At which biaxial strain in the (0001) plane does the in-plane stress of NbSi5C6 (P3m1) reach 4.08 GPa, within 0.80 GPa? Calculations with PBEsol in the unnamed code answer this. Each candidate setting must come from this list: -1.6, -0.8, +0.8 and +1.6 %.

We start at -0.8 % and obtain -4.39 GPa.

The value so far is too low. Since more stretching needs more tensile stress, the next run moves to +0.8 %, which gives 4.07 GPa. This result lies close enough to the target of 4.08 GPa, and the search ends after two runs.